The aim was to find the strain along [110] under uniaxial stress at which the volume per atom of CdPbF4 (P4/mmm) came to 15.83 Å³, within 0.02 Å³. The runs used PBE in GPAW. Only a fixed set of settings was available for the simulations: -1.5, 0, +1.5 and +3 %.

At 0 %, the starting point, the result was 15.64 Å³.

With the current value too low, the search drew on a basic fact: stretching a crystal usually gives it more volume. Following it, the next run was made at +1.5 % and gave 15.74 Å³.

The last two runs, joined by a straight line, pointed to roughly +2.9 %. At +3 %, the closest setting on offer, the result was 15.84 Å³.

That was close enough to 15.83 Å³, and the search ended after three runs.